## Reaching a target mean nearest-neighbour distance for Ni3IrSi8 (R-3m) by varying the biaxial strain in the (0001) plane

To find the biaxial strain in the (0001) plane for which the mean nearest-neighbour distance of Ni3IrSi8 (R-3m) equals 2.3530 Å within 0.0009 Å, we run a series of PBE calculations in VASP. Runs can be carried out at -2.4, -1.2, 0, +1.2 and +2.4 % but not in between or beyond these settings.

The first run, at 0 %, gives 2.3642 Å. It is well established that stretching a crystal usually moves its atoms apart. With the current value too high, the sensible next choice is -1.2 %, and it yields 2.3611 Å. The last step went the right way but not far enough, so we continue to -2.4 %. It gives 2.3533 Å. That is within the tolerance, so the search stops here.